At what strain along [11-20] under uniaxial stress does MgZnO2 (R-3m) reach a uniaxial stress of −1.1 GPa, within 0.2 GPa? I addressed this with a series of MACE-MPA-0 calculations in MACE 0.3.16. Calculations can be carried out only at the following settings: -1, -0.5, +0.5 and +1 %.

My first run used −1 % and gave a value of −2.3 GPa.

It is known that more stretching needs more tensile stress. As my value so far was too low, I moved to +0.5 %, where the calculation gave 1.1 GPa.

From a linear estimate through the last two points, the target should lie at roughly −0.47 %. I chose −0.5 % as the nearest available setting, which gave −1.1 GPa.

The result agrees with the target within the tolerance, and the search was complete after three runs.